RbSn2P3O12 (R-3): finding the strain along [0001] under uniaxial stress that gives a chosen volume per atom

For RbSn2P3O12 (R-3), the aim is a volume per atom of 13.414 Å³ within 0.005 Å³. The strain along [0001] under uniaxial stress is varied, and each setting is calculated with PET-MAD-S 1.6 in UPET. The available settings for this search are -0.8, 0, +0.8 and +1.6 %, so the answer has to be taken from these alone.

We begin at 0 %, which yields 13.404 Å³.

With the value too low, the choice of the next setting follows from the fact that stretching a crystal usually gives it more volume. Accordingly, +0.8 % is tried next, and it yields 13.428 Å³. The target of 13.414 Å³ lies between the results for 0 % and +0.8 %. These are neighbouring settings, and neither is within the tolerance, so the search stops without a match. Of the two, 0 % is closer, at 13.404 Å³. Drawing a straight line between the results, the target would be reached at about +0.33 %.